Adjusting strain along [100] under uniaxial stress to reach a target uniaxial stress in Rb2BrF (P4/mbm)

Calculations at the MACE-MPA-0 level in MACE 0.3.16 are used here to find at which strain along [100] under uniaxial stress the uniaxial stress of Rb2BrF (P4/mbm) equals −0.295 GPa, within 0.030 GPa. At present, the calculations can be carried out at -1, -0.5, +0.5 and +1 % only.

A first run at −0.5 % comes out at −0.138 GPa. So far the result is too high. It is known that more stretching needs more tensile stress. Following this, the search moves to −1 % and obtains −0.278 GPa. That is close enough to −0.295 GPa, and the search stops after two runs.